# Which of the point defects in crystals that contain tin has the wanted maximum gap near the Fermi level

Which of 10 point defects in crystals that contain tin has a maximum gap near the Fermi level of 0.503 eV, within 0.030 eV? The maximum gap near the Fermi level is calculated for one candidate at a time with r2SCAN in GPAW 26.7.0. For each candidate, the distance to the site's neighbours is known from earlier calculations. The values follow.

```json
[
  {"candidate": "Si2GeSnO8", "crystal structure": "Pm", "defect": "6.25% F", "mean distance to neighbours (Å)": 2.0367},
  {"candidate": "Rb2Sn2O3", "crystal structure": "R-3m", "defect": "25% Bi", "mean distance to neighbours (Å)": 2.1354},
  {"candidate": "SnSiO4", "crystal structure": "P-42_1m", "defect": "Bi-doped, cell of 24 atoms", "mean distance to neighbours (Å)": 2.1565},
  {"candidate": "TiSn3S8", "crystal structure": "R-3m", "defect": "P-doped, cell of 24 atoms", "mean distance to neighbours (Å)": 2.5873},
  {"candidate": "CdCu2SnTe4", "crystal structure": "I-42m", "defect": "25% S", "mean distance to neighbours (Å)": 2.4217},
  {"candidate": "Si5SnC6", "crystal structure": "Cm", "defect": "Sb-doped, cell of 24 atoms", "mean distance to neighbours (Å)": 2.0750},
  {"candidate": "SiSn", "crystal structure": "zinc blende", "defect": "Sb-doped, cell of 32 atoms", "mean distance to neighbours (Å)": 2.6389},
  {"candidate": "SiGe2SnO8", "crystal structure": "C2/m", "defect": "12.5% Cl", "mean distance to neighbours (Å)": 2.4849},
  {"candidate": "Ti2SnPbO6", "crystal structure": "P4mm", "defect": "16.7% F", "mean distance to neighbours (Å)": 2.0455},
  {"candidate": "NaSnN", "crystal structure": "P6_3mc", "defect": "25% Sb", "mean distance to neighbours (Å)": 2.2462}
]
```

Earlier results for point defects in crystals that contain tin show that a larger distance to the site's neighbours mostly goes with a smaller maximum gap near the Fermi level. This guides the choice of candidates.

The first run is for P-doped TiSn3S8. Its maximum gap near the Fermi level is 0.575 eV. Too high. Sb-doped SiSn is chosen next for its larger distance to the site's neighbours of 2.6389 Å. The result is 0.510 eV. The crystal meets the target. No further candidates are needed.